This search looks for the share of Au replaced by Pd that brings the volume per atom of Au (fcc) to 15.21 Å³, within 0.10 Å³, using EAM in LAMMPS. We can run at 0, 25, 50, 75 and 100 %, nothing in between.

Starting at 25 %: 16.39 Å³.

The result lies above the target, so a second run at 0 % is needed to find the direction. It gives 16.98 Å³.

Drawing a straight line through the last two results puts the target near 75 %. Next run at 75 %, the nearest available, gives 15.27 Å³.

The search ends with this run, as the result lies within the tolerance.

Full run list, in order:

| share replaced (%) | volume per atom (Å³) |
|---|---|
| 25 | 16.39 |
| 0 | 16.98 |
| 75 | 15.27 |